## Screening films that contain gallium for a target band gap

Task: find which of 11 films that contain gallium has a band gap of 0.8 eV, within 0.1 eV. The band gap is calculated for one candidate at a time with PBEsol in VASP. Earlier calculations give the mean nearest-neighbour distance of each candidate:

| candidate | crystal structure | film | mean nearest-neighbour distance (Å) |
|---|---|---|---|
| SrAlGa(11-20) | – | 11 Å, Al at the surface | 2.8162 |
| Al3GaSb4(11-20) | R3m | 4.4 Å | 2.6180 |
| Mg4GaBi(11-20) | R-3m | 9.3 Å | 2.7277 |
| AlGaO3(11-20) | R-3 | 9.8 Å | 1.8532 |
| Li2Ga2SeS3(11-20) | – | 8 Å, Se at the surface | 2.2619 |
| GaBSb2(11-20) | P3m1 | 6.0 Å | 2.2318 |
| LiGaAgPTe(110) | – | 10 Å, Ag at the surface | 2.5217 |
| Y2ScGaN4(11-20) | – | 8 Å, Ga at the surface | 2.0286 |
| Ga4InSb5(11-20) | R3m | 8.8 Å | 2.6593 |
| GaCu2BS4(100) | I-4 | 12.7 Å | 2.0297 |
| BaGaAg2(11-20) | R-3m | 6.9 Å | 2.8351 |

For films that contain gallium, the band gap is mostly smaller where the mean nearest-neighbour distance is larger, according to earlier results. The next candidate is chosen on this basis. Run 1: Al3GaSb4(11-20), giving 1.3 eV. This is too high, so the next candidate has a larger mean nearest-neighbour distance: SrAlGa(11-20), with 2.8162 Å. It gives 0.0 eV. From a straight line through the last two runs, the target lies near a mean nearest-neighbour distance of 2.6942 Å. Mg4GaBi(11-20) (2.7277 Å) is nearest among the rest and gives 0.0 eV. This is too low, so the next candidate has a smaller mean nearest-neighbour distance: Ga4InSb5(11-20), with 2.6593 Å. It gives 0.5 eV. The search ended without a match. Based on the results so far and the search rule, the wanted crystal should have a mean nearest-neighbour distance between 2.6180 Å and 2.6593 Å, but no untried candidate falls in that range. The closest result was that of Ga4InSb5(11-20), at 0.5 eV.